## Screening crystals of space group R-3m that contain fluorine by volume per atom

Calculations with PBE+U in VASP search 14 crystals of space group R-3m that contain fluorine for a volume per atom of 18.6 Å³, within 0.2 Å³, one candidate at a time. The table below lists the mean atomic mass of each candidate, which is already known.

```
candidate    mean atomic mass (u)
Rb2NaCr3F12                 32.10
Na3Li2FeF8                  20.76
Cs2Cr3AgF12                 42.09
K2NaCr3F12                  26.95
Cs4SrFe3F12                 50.74
Cs4CaMn3F12                 48.23
Rb2LiFeF6                   34.77
Cs2NaCr3F12                 37.38
Cs2RbNiF6                   52.40
K2Mn3CuF12                  29.70
Rb2LiVF6                    34.28
Rb4MnCd3F12                 48.10
Cs2V3AgF12                  41.92
Cs4EuMg3F12                 49.22
```

For crystals of space group R-3m that contain fluorine, earlier results link a higher mean atomic mass to a larger volume per atom in most cases, and the search relies on this link.

First in line is Na3Li2FeF8, with a calculated volume per atom of 12.9 Å³.

The result falls short of the target. We turn to a crystal with a higher mean atomic mass, Cs4EuMg3F12 with 49.22 u, and obtain 18.5 Å³.

This crystal is the one the search looks for, so the search ends.